### Setting strain along a shortest lattice vector under uniaxial stress so that V2O5 (single layer) has the wanted ionisation energy

Question: at which strain along a shortest lattice vector under uniaxial stress does the ionisation energy of V2O5 (single layer) reach 9.132 eV, within 0.006 eV? Answered with r2SCAN calculations in the unnamed code. The available settings are -1.5, 0, +1.5 and +3 %, and no runs can be made at other values.

First run at 0 %: 9.178 eV. Above target. To find the direction, a second run at -1.5 %: 9.211 eV.

A straight line through the last two runs reaches the target at about +2.1 %. Nearest available setting: +1.5 %, giving 9.145 eV. Not far enough yet. +3 %, further on, yields 9.117 eV. The target of 9.132 eV falls between the results of two adjacent settings, +1.5 % and +3 %. Both miss the tolerance, so the search stops without a match. The best available is +1.5 % at 9.145 eV. A linear estimate places the target at about +2.2 %.